We search 8 crystals that contain barium for one with a minimum direct gap of 1.400 eV, within 0.200 eV. One candidate at a time is calculated with r2SCAN+D4 in VASP. Before these calculations, the structures had been relaxed with PBEsol, which is a different method. We already know the mean atomic mass of each candidate. These values are listed here.

\begin{tabular}{lr}
\hline
candidate & mean atomic mass (u) \\
\hline
BaCd2As2 (P-3m1) & 102.4 \\
BaCd2Sb2 (P-3m1) & 121.1 \\
BaCu2S2 (I4/mmm) & 65.7 \\
BaAlBO3F2 (P-62c) & 32.6 \\
BaBrF (P4/nmm) & 78.7 \\
BaO (NiAs type) & 76.7 \\
BaClF (P4/nmm) & 63.9 \\
BaIF (P4/nmm) & 94.4 \\
\hline
\end{tabular}

Earlier results for crystals that contain barium show that those with a higher mean atomic mass mostly have a smaller minimum direct gap. This rule guides the choice of the next candidate.

The first calculation is for BaAlBO3F2 and gives 7.357 eV. This is too high, so the next candidate should have a higher mean atomic mass. We take BaIF, whose mean atomic mass is 94.4 u. It gives 4.345 eV. To lower the result, we choose a higher mean atomic mass. The candidate BaCd2Sb2 (121.1 u) gives 0.306 eV. Too low. Following the rule of thumb, we pick BaCd2As2, with a lower mean atomic mass of 102.4 u. The result is 0.844 eV. No crystal was found. To see why the search stops, compare two facts. First, the results so far and the search rule require a mean atomic mass between 94.4 u and 102.4 u. Second, none of the candidates not yet tried lies in that range. The result nearest to the range was 0.844 eV, for BaCd2As2.